### Search over biaxial strain in the (0001) plane for a given density in ScInN2 (R-3m)

At which biaxial strain in the (0001) plane does the density of ScInN2 (R-3m) reach 6.732 g/cm³, within 0.020 g/cm³? This is answered with PBEsol calculations in the unnamed plane-wave code. Calculations can be carried out only at the following settings: -1.6, -0.8, 0, +0.8 and +1.6 %.

A first run at 0 % yields 6.582 g/cm³. Because stretching a crystal usually lowers its density, a value that is too low indicates which side to search next. The choice is -1.6 %, giving 6.737 g/cm³. This meets the target of 6.732 g/cm³ within the tolerance, and no further runs are needed after two runs. Between the runs, interpolation puts the point of exactly 6.732 g/cm³ at about -1.548 %.